Finding the biaxial strain in the (110) plane that gives BaS3 (P-42_1m) a desired minimum direct gap

The question addressed here is at which biaxial strain in the (110) plane the minimum direct gap of BaS3 (P-42_1m) reaches 1.29 eV, within 0.01 eV, and it is answered by PBEsol calculations in VASP. Calculations are available only at -3, -2, -1 and 0 %, so the answer can be given only in terms of these settings.

A first calculation at 0 % gives a value of 1.37 eV. The opening run used a setting at the limit of the range, and its value turned out to be too high. This left only one side of the range open, so the search moved on to −2 %, where the value was 1.28 eV. With this value inside the tolerance, the search is complete, having taken two runs in total. Interpolation between the calculated points places the setting for exactly 1.29 eV at about −1.78 %.